# Screening crystals of four elements for a chosen formation energy

The search covers 10 crystals of four elements, looking for a formation energy of -1.2032 eV/atom within 0.0600 eV/atom. I calculated the formation energy for one candidate at a time, with r2SCAN in VASP. Here is the mean nearest-neighbour distance of each candidate, taken from earlier calculations:

| candidate | structure | mean nearest-neighbour distance (Å) |
|---|---|---|
| AlTlAsP | R3m | 2.4821 |
| MgCdHg2S4 | Pmm2 | 2.5027 |
| AlFeBi2O6 | R3 | 1.9891 |
| NbAlRhW | P4mm | 2.6899 |
| LiRePb2O6 | Fm-3m | 2.0891 |
| AlGa2In3As6 | Cm | 2.5158 |
| Rb2BiAsO6 | Fm-3m | 2.1062 |
| Mg3ZnSeS3 | Pmm2 | 2.4166 |
| MgAl4CdO8 | F-43m | 1.9384 |
| TaVWN3 | Amm2 | 2.1515 |

For crystals of four elements, earlier results suggest a trend: the mean nearest-neighbour distance and the formation energy tend to rise together, so those with a larger mean nearest-neighbour distance mostly have a higher formation energy. This guides which one to pick.

The first candidate is MgCdHg2S4, and its formation energy comes out at -0.7038 eV/atom. The result is above the target. I therefore moved to a crystal with a smaller mean nearest-neighbour distance, namely AlTlAsP (2.4821 Å), which gives -0.2299 eV/atom. The result for AlTlAsP moved away from the target, against the rule of thumb, so the mean nearest-neighbour distance is not all that counts. The search goes on. With the result too high, TaVWN3 is selected for its smaller mean nearest-neighbour distance (2.1515 Å). Its calculated value is -0.9702 eV/atom. From a linear estimate based on the last two results, a mean nearest-neighbour distance of about 2.0474 Å is needed. Among the remaining crystals LiRePb2O6, at 2.0891 Å, is nearest to that. It gives -1.6327 eV/atom. A linear estimate from the last two runs gives a mean nearest-neighbour distance of roughly 2.1296 Å. The nearest crystal still available is Rb2BiAsO6 (2.1062 Å), with a result of -1.2247 eV/atom. With -1.2247 eV/atom, Rb2BiAsO6 is close enough to -1.2032 eV/atom. That makes five runs altogether.